# Which biaxial strain in the (001) plane gives ZnGa2S4 (I-4) the wanted band gap

The aim is the biaxial strain in the (001) plane at which the band gap of ZnGa2S4 (I-4) comes to 2.888 eV, within 0.003 eV. The runs use SCAN in VASP 6.6.1. Before these calculations, all structures had been relaxed with r2SCAN. The accessible settings are limited to -2, -1, 0, +1 and +2 %.

Run one, at 0 %: 2.865 eV.

Below the target, and with one run the way to go is unclear. The run at +1 % gives 2.792 eV.

The change went the wrong way, so the next run is at -2 %, on the opposite side, yielding 2.890 eV.

At -2 %, the value of 2.890 eV meets the target of 2.888 eV. The search took three runs.